To find the crystal among 12 crystals of space group R3m whose band gap is 7.1 eV, within 0.2 eV, the candidates were calculated one by one with GPAW 26.7.0 at the HSE06@PBE level. These calculations start from crystal structures which had been relaxed with PBE beforehand. Each candidate is listed below together with its mean atomic mass, which was known in advance.

| candidate | mean atomic mass (u) |
|---|---|
| AgGaS2 | 60.43 |
| Si4GePbN8 | 36.02 |
| Rb3KSeS4 | 55.86 |
| Li2ZnCdP2 | 42.27 |
| GaBSbP | 58.32 |
| SnSeS | 76.58 |
| MgHgTeSe | 107.87 |
| K4ZnBiAs | 72.24 |
| ZnPbS2 | 84.17 |
| CsClO3 | 43.27 |
| ZnPbSeS | 95.90 |
| RbClO3 | 33.78 |

Since earlier results for crystals of space group R3m show that a higher mean atomic mass generally comes with a smaller band gap, this was used as a guide in the search.

The first candidate is ZnPbSeS, whose band gap comes out as 1.6 eV. Since the result is too low, I chose a crystal with a lower mean atomic mass next, namely Si4GePbN8 (36.02 u), and it gives 2.0 eV. This is too low, so the next candidate should have a lower mean atomic mass: RbClO3, with a mean atomic mass of 33.78 u, which gives 7.0 eV. This is close enough to the target of 7.1 eV, so this crystal is the one that was sought, found after three runs.